This search seeks the thickness of a film with (10-10) faces at which the band gap of MgTe (NiAs type) equals 1.161 eV within 0.020 eV, computed with PBE in FLEUR. All crystal structures had been relaxed with r2SCAN prior to these calculations. Calculations are available only at 7.2, 10.9, 14.5 and 18.1 Å.

The first run, at 7.2 Å, gives 1.548 eV. The first run, at an extreme setting, gave a value too high, so only settings on one side remain. 10.9 Å is next and gives 1.415 eV. Moving further in the same direction, to 14.5 Å, yields 1.273 eV. The step went the right way but not far enough, so 18.1 Å follows. It gives 1.167 eV. With this result within tolerance, the search for 1.161 eV ends.